**Setting the strain normal to the plane of MgSiAs2 (I-42d) by varying the biaxial strain in the (001) plane**

At what biaxial strain in the (001) plane does the strain normal to the plane of MgSiAs2 (I-42d) reach -4.855 %, to within 0.500 %? We answer this with PBEsol calculations in VASP. Since calculations could be done at -3, -1.5, +1.5 and +3 % only, the question must be answered among these values.

The first run, at +1.5 %, gives -2.429 %. +3 % is the next choice: the value is too high, and a crystal that is stretched in a plane usually gets thinner across it. It yields -4.995 %.

This is within the tolerance, so the search ends here. Interpolation between the calculated points puts the setting for exactly -4.855 % at about +2.92 %.